The task is to identify, among 10 crystals of space group P4/mmm, a crystal whose formation energy equals −2.120 eV/atom within 0.100 eV/atom. Calculations are performed with PBE in the unnamed code for one candidate at a time. Earlier calculations provide the mean nearest-neighbour distance for every candidate, and these values are collected in the table below.

| candidate | mean nearest-neighbour distance (Å) |
|---|---|
| NaCa2Nb3O10 | 2.0699 |
| RbYMo2O6 | 2.1386 |
| MgHgS2 | 2.7127 |
| Mg3ZnO4 | 2.1258 |
| VMoN2 | 2.1184 |
| FeCoNi6 | 2.4940 |
| Hf2SiC | 2.5079 |
| ScGa5Co | 2.5758 |
| Sr2NbFeO6 | 2.1167 |
| BeHgS2 | 2.5698 |

Earlier results for crystals of space group P4/mmm show that those with a larger mean nearest-neighbour distance mostly also have a higher formation energy, and this guides the choice of the next candidate. The search starts with Sr2NbFeO6, whose formation energy is calculated to be −2.512 eV/atom. This is too low, so the next candidate should have a larger mean nearest-neighbour distance. We choose RbYMo2O6, whose mean nearest-neighbour distance is 2.1386 Å, and obtain −2.139 eV/atom. This crystal thus meets the target within the tolerance, which concludes the search after two runs.